At which thickness of a film with (11-20) faces does the mean nearest-neighbour distance of Y (hcp) come to 3.417 Å, within 0.001 Å? Calculations with PBEsol, run in VASP, are used to find out. Runs can be carried out at 5.4, 7.2, 9 and 10.8 Å, and nowhere in between.

The first run, at 5.4 Å, gives 3.363 Å. With the first result too low at an end of the range, only one side of the settings was left to try. Setting 9 Å came next and yielded 3.415 Å. The change was in the right direction but insufficient. At 10.8 Å, further along, the result is 3.418 Å. As this is within the tolerance around the target, the search ends.

All runs described above are listed below in the order in which they were carried out.

```
thickness (Å),mean nearest-neighbour distance (Å)
5.4,3.363
9,3.415
10.8,3.418
```